Films that contain lanthanum screened for a target surface energy

Calculations with PET-MAD-S 1.6 (UPET 0.3.1) were run on one candidate after the other to find which of 11 films that contain lanthanum has a surface energy of 0.831 J/m², with a tolerance of 0.030 J/m².

Earlier calculations provide the mean nearest-neighbour distance of each candidate, as given in the table below.

| candidate | crystal structure | film | mean nearest-neighbour distance (Å) |
|---|---|---|---|
| La2Au2SnAs(11-20) | P-6m2 | 9.4 Å | 2.807 |
| La2Se2S(11-20) | P-6m2 | 4.6 Å | 2.810 |
| LaCu2Ge2(100) | I4/mmm | 4.2 Å | 2.530 |
| La2Sb(100) | I4/mmm | 9.3 Å | 3.238 |
| LaRu2P2(101) | I4/mmm | 7.6 Å | 2.458 |
| LaAl2BiO6(100) | I-42m | 5.4 Å | 1.905 |
| LaScGe(100) | I4/mmm | 4.3 Å | 2.833 |
| NaLaTi2O6(100) | I-42m | 10.9 Å | 1.975 |
| LaYO3(11-20) | P3m1 | 7.6 Å | 2.219 |
| SrLaBi(100) | I4/mmm | 7.3 Å | 3.388 |
| LaCu2Si2(100) | I4/mmm | 6.2 Å | 2.514 |

Since, for films that contain lanthanum, a larger mean nearest-neighbour distance has mostly been found together with a lower surface energy, this trend served as a guide for the choice.

1. The search opens with LaAl2BiO6(100), whose surface energy comes out at 1.201 J/m².
2. The value lies above the target. The search therefore moves to LaRu2P2(101), whose mean nearest-neighbour distance of 2.458 Å is larger, and obtains 1.638 J/m².
3. Against the expectation from the mean nearest-neighbour distance, LaRu2P2(101) moves the result away from the target, showing that other factors matter as well. As the value is above the target, SrLaBi(100) is chosen next for its larger mean nearest-neighbour distance of 3.388 Å, and it gives 0.698 J/m².
4. From a straight line through the two most recent results, the target corresponds to a mean nearest-neighbour distance of roughly 3.256 Å. The nearest remaining candidate, La2Sb(100) (3.238 Å), gives 0.831 J/m².

Because this result lies within the tolerance, this crystal is the one sought, identified after four runs.